**Screening crystals of space group P-4m2 for a target band gap**

The question here is which of 11 crystals of space group P-4m2 has a band gap of 1.3 eV, within 0.1 eV. The band gap is calculated one candidate at a time with revPBE in SIESTA. The table below gives the volume per atom of the candidates, as obtained in earlier calculations.

```
candidate    volume per atom (Å³)
NbAlO4                       10.2
Ba3Sr3Pb2S2                  41.3
Si2GeC                       15.8
Na4Tl3Cd                     28.6
ScInN2                       15.7
ZnSiP2                       19.9
AlBP2                        16.3
HgCdSe2                      31.5
GaBP2                        16.4
Al2CuPt2Ir                   17.5
InBP2                        18.6
```

Among crystals of space group P-4m2, a larger volume per atom has mostly gone together with a smaller band gap in earlier results. The search uses this as a guide.

The search begins with GaBP2. Its calculated band gap is 0.5 eV. This is too low, so a crystal with a smaller volume per atom is next: NbAlO4, whose volume per atom is 10.2 Å³. It gives 2.1 eV. From a linear estimate through the last two results, the target lies near a volume per atom of 13.3 Å³. The closest remaining candidate is ScInN2, at 15.7 Å³, which gives 1.3 eV. Since this is within the tolerance of the target, no further crystals need to be examined.